For CrFeNi2 (Pmmm), we look for the biaxial strain in the (001) plane that gives a maximum atomic spin moment of 2.51 μB, to within 0.01 μB. Each run is a PBE calculation in Quantum ESPRESSO. Only the settings -1.6, -0.8, 0, +0.8 and +1.6 % are open to calculation, and no values in between can be tried.

Our first calculation is made at -1.6 %. It gives 2.48 μB. Starting at an end of the range gave a value that was too low. That leaves a single direction to search in, and the next choice is 0 %. It yields 2.53 μB. By a straight-line estimate from the two latest runs, we need about -0.64 %. The closest setting is -0.8 %, which gives 2.51 μB. That is close enough to the target of 2.51 μB, so we stop.